Calculations with HSE06@PBE in GPAW 26.7.0, one candidate at a time, are to find which of 10 films that contain aluminium has an ionisation energy of 8.3 eV within 0.1 eV. Structural relaxation had been carried out separately, with LDA. The table below lists the band gap of every candidate, taken from earlier calculations.

| candidate | crystal structure | film | band gap (eV) |
|---|---|---|---|
| Al2Ga2In2As5P(11-20) | – | 8 Å, P at the surface | 1.7 |
| Ga3AlN4(010) | Cm | 6.3 Å | 3.4 |
| Al2O3(100) | C2/m | 5.7 Å | 6.2 |
| AlGa2In2As5(010) | Cm | 6.1 Å | 0.8 |
| Al2CO(11-20) | P-6m2 | 3.4 Å | 3.2 |
| AlGa2Sb3(11-20) | P3m1 | 8.6 Å | 1.1 |
| AlGa2P3(11-20) | P3m1 | 5.7 Å | 1.1 |
| NbAlO4(010) | Cmmm | 6.5 Å | 4.9 |
| YAlO3(11-20) | P3m1 | 9.9 Å | 4.4 |
| Al2Ga3P5(010) | Cm | 3.8 Å | 2.8 |

Among films that contain aluminium, a larger band gap has mostly come with a higher ionisation energy in earlier results, which guides the selection.

1. For YAlO3(11-20), the first candidate, the ionisation energy comes out as 5.9 eV.
2. This result is too low, so a crystal with a larger band gap is taken next: Al2O3(100), with a band gap of 6.2 eV. It gives 8.3 eV.

With this value inside the tolerance, the search is complete after two runs.